To find the share of Sb replaced by P at which the density of GaSb (zinc blende) is 5.1 g/cm³, within 0.1 g/cm³, I ran a series of calculations with PBE in VASP 6.6.1. The settings open to us are 0, 25, 50, 75 and 100 %, and no other values can be run.

My starting point was 75 %, and the result there was 4.5 g/cm³. It was too low, and without a second point I had no idea which way to go, so I ran 50 % as well, giving 4.8 g/cm³.

From a linear estimate based on the last two runs, the target should lie near 25 %, so I went to the nearest available setting, 25 %, and got 5.1 g/cm³. Since this lies within the tolerance, the search was complete after three runs.

All of the runs described so far are listed below, from first to last.

```
share replaced (%)  density (g/cm³)
75                              4.5
50                              4.8
25                              5.1
```